We want to find the share of Pt replaced by Au at which TiPt8 (I4/mmm) attains a lattice parameter a of 8.5093 Å, to within 0.0300 Å. This is done with a series of calculations using r2SCAN in VASP. For this question we are restricted to runs at 0, 37.5, 50, 87.5 and 100 %.

The search opens with a run at 100 %, and the result is 8.8951 Å. The first run already used a setting at one end of the available range, and its value came out too high. Only settings on one side of it are therefore left to try, so the search moves on to 50 %, which gives 8.6055 Å. A straight line through the last two runs reaches the target at about 33 %. The nearest available setting is 37.5 %, and there the result is 8.5242 Å. That is within the tolerance around the target of 8.5093 Å, which brings the search to an end.